# The uniaxial stress of MnGaPt (P6_3/mmc) as a function of strain along [1-100] under uniaxial stress

At which strain along [1-100] under uniaxial stress does the uniaxial stress of MnGaPt (P6_3/mmc) come to 1.191 GPa, within 0.100 GPa? We answer this with PET-OMat-S calculations in UPET. Runs are available at -1, -0.5, +0.5 and +1 % and at no other setting.

We start at −0.5 % and obtain −0.692 GPa. It is known that more stretching needs more tensile stress. As the present result is too low, the search continues with +1 % and finds 1.165 GPa. This is within the tolerance, so the search ends.